# Search over thickness of a film with (100) faces for a chosen ionisation energy of Al2InSb3 (I-4m2)

This section looks for the thickness of a film with (100) faces that gives Al2InSb3 (I-4m2) an ionisation energy of 5.15 eV, within 0.01 eV. All runs use HSE06 in VASP. A prior relaxation with r2SCAN provided the structures for these calculations. Calculations are available only at 4.4, 6.7, 8.9 and 11.1 Å.

The search starts at 4.4 Å. The result is 5.39 eV.

A value that is too high came from the first run. That run used a setting at the end of the range. The remaining candidates all lie on one side. 6.7 Å comes next. The result is 5.18 eV.

The last step went the right way but not far enough. The next run is at 8.9 Å, further on. It gives 5.15 eV.

The result matches the target of 5.15 eV within the tolerance. No further run is needed.

The runs described above are listed below in the order in which they were made.

| thickness (Å) | ionisation energy (eV) |
|---|---|
| 4.4 | 5.39 |
| 6.7 | 5.18 |
| 8.9 | 5.15 |